**Tuning the mean nearest-neighbour distance of InNi2Sb (Heusler) by pressure**

Task: find the pressure at which InNi2Sb (Heusler) has a mean nearest-neighbour distance of 2.713 Å ± 0.003 Å, using PBEsol in VASP. The available settings are 0, 2, 4, 6 and 8 GPa, and no others.

The first run, at 0 GPa, gives 2.729 Å. The value so far is too high. Since pressure usually brings the atoms closer together, the next setting is 4 GPa, which gives 2.702 Å. A straight line through the last two results points to roughly 2.4 GPa. We take 2 GPa, the nearest setting available, and get 2.715 Å. The result is close enough to 2.713 Å, and the search ends here.

Table of the runs described above, in the order made:

```
pressure (GPa)  mean nearest-neighbour distance (Å)
0                                             2.729
4                                             2.702
2                                             2.715
```